Using VASP 6.6.1 with r2SCAN, we search for the share of B replaced by Ga at which the Poisson's ratio of BN (zinc blende) equals 0.19 within 0.01. Calculations are possible at 0, 25, 50, 75 and 100 %, but not at any setting in between.

The first calculation is made at 50 % and gives 0.22. The value is too high. A second run, at 0 %, is needed to see which direction helps, and it gives 0.12. From a straight line through the two most recent points, the target lies near 35 %. At 25 %, the nearest available setting, the result is 0.19. The target of 0.19 is met within the tolerance, and the search ends here.